Ru (hcp): finding the right pressure for a target density

At which pressure does the density of Ru (hcp) come to 12.582 g/cm³, give or take 0.030 g/cm³? We answer this with r2SCAN runs in the unnamed plane-wave code. The available settings are limited to 0, 4, 8, 12 and 16 GPa, and the answer must be sought among these.

At 0 GPa the first run comes out at 12.442 g/cm³. The value so far is too low. Since pressure raises the density, the next run uses 8 GPa, which gives 12.724 g/cm³. A straight line through the last two runs hits the target at about 4.0 GPa. The nearest available setting is 4 GPa, which gives 12.586 g/cm³. That is within the tolerance, so the search stops here after three runs.